# Search among crystals that contain cadmium for a specified value of the effective electron mass

Which of 15 crystals that contain cadmium has an effective electron mass of 0.62 mₑ, to within 0.01 mₑ, is determined by calculating one candidate after another with r2SCAN in the unnamed code. Values of minimum direct gap from earlier calculations are given below for all candidates.

| candidate | structure | minimum direct gap (eV) |
|---|---|---|
| Li2CdSiTe4 | I-4 | 2.11 |
| Zn3Cd2Te3Se2 | Cm | 1.20 |
| Zn2CdSn3Se3S3 | P31m | 1.19 |
| Cd6TeSe3S2 | P2 | 0.53 |
| CdAg2SiSe4 | I-42m | 0.86 |
| Cd4HgTe4Se | Imm2 | 0.62 |
| ZnCd4Te4Se | I-4m2 | 1.10 |
| ZnCdSeS | Pmm2 | 1.46 |
| Cd2GeSnO6 | R3 | 1.64 |
| Be3CdSeS3 | R3m | 1.46 |
| ZnCdTe2 | P3m1 | 1.24 |
| Ca3Zn2CdSe3S3 | P31m | 2.05 |
| Mg2BeCd2Te5 | R3m | 1.96 |
| CdPbSeS | Pmm2 | 1.64 |
| Mg2Cd3Te3Se2 | Cm | 1.63 |

Among crystals that contain cadmium, earlier results indicate that the effective electron mass is mostly larger where the minimum direct gap is larger. This trend was used in selecting candidates.

Starting with Cd4HgTe4Se, a value of 0.06 mₑ is obtained.

Since the value is too low, the search moves to a larger minimum direct gap. For Li2CdSiTe4, with 2.11 eV, 0.62 mₑ is obtained.

As this value lies within the tolerance of the target, the search among the crystals was concluded with this candidate.